**Tuning the band gap of Ti2AlCuO6 (R3) by biaxial strain in the (0001) plane**

At which biaxial strain in the (0001) plane does the band gap of Ti2AlCuO6 (R3) come to 2.083 eV, within 0.004 eV? We answer this with AM05+U calculations in VASP. The structures come from a prior relaxation with r2SCAN. Runs are available at -2.25, -1.5, -0.75 and 0 % and at no other setting.

Our first run uses 0 % and returns 2.170 eV. With the first run at an end setting already too high, the search continues in the one direction left open. It tries -0.75 % and obtains 2.152 eV.

The step helps but not enough. A run further on, at -1.5 %, returns 2.121 eV. A straight line through the last two runs reaches the target at about -2.42 %. The nearest available setting, -2.25 %, gives 2.082 eV. With this the search reaches 2.083 eV within the tolerance and stops.